The question is at what share of Nb replaced by Ti the lattice parameter a of Nb2CN (R-3m) reaches 3.1498 Å, to within 0.0020 Å. It is answered by calculations with r2SCAN in VASP. Runs can only be done at 0, 7.14, 12.5 and 25 %. Nothing in between is available.

We begin at 12.5 %, which gives 3.1342 Å. Too low so far. A second run at 7.14 % is needed to see which way to move. Result: 3.1415 Å. By a linear estimate the target sits at about 1.0 %, so the next run is at the nearest available setting, 0 %. Result: 3.1494 Å. Inside the tolerance, so no further runs are needed. Three runs in all.

Summary of the runs, in chronological order:

```
share replaced (%),a (Å)
12.5,3.1342
7.14,3.1415
0,3.1494
```